Which of 13 crystals that contain molybdenum has a density of states near the Fermi level of 0.40 states/eV per atom, within 0.03 states/eV per atom? The density of states near the Fermi level is calculated with PBE in Quantum ESPRESSO, one candidate at a time. All geometries come from an earlier relaxation with PBEsol. For every candidate the mean atomic mass is known in advance:

| candidate | structure | mean atomic mass (u) |
|---|---|---|
| Cr6CoMo | P-6m2 | 58 |
| MoAs | I4_1md | 85 |
| Ti3Mo2N5 | R-3m | 41 |
| CrMo2Si2N5 | R3m | 37 |
| TiPt4Mo | F-43m | 154 |
| Al3CuIrMo3 | P3m1 | 78 |
| MoB2 | R-3m | 39 |
| NiMoSi2 | P2_1 | 53 |
| MoSi2 | I4/mmm | 51 |
| TaNbMoP3 | P3m1 | 77 |
| CoPtMo2Si2 | R-3m | 84 |
| NbMoN2 | R-3m | 54 |
| WMoC2 | Pmm2 | 76 |

Earlier results for crystals that contain molybdenum show that those with a higher mean atomic mass mostly have a higher density of states near the Fermi level. This guides the choice of candidate.

Starting with WMoC2 gives 0.18 states/eV per atom. Below the target. CoPtMo2Si2 has a higher mean atomic mass, 84 u, and gives 0.83 states/eV per atom. By a straight line through the two latest results, the target lies near a mean atomic mass of 79 u. Al3CuIrMo3, at 78 u, is nearest and gives 0.54 states/eV per atom. Above the target. TaNbMoP3 has a lower mean atomic mass, 77 u, and gives 0.38 states/eV per atom. That matches 0.40 states/eV per atom within the tolerance. The search stops after four runs.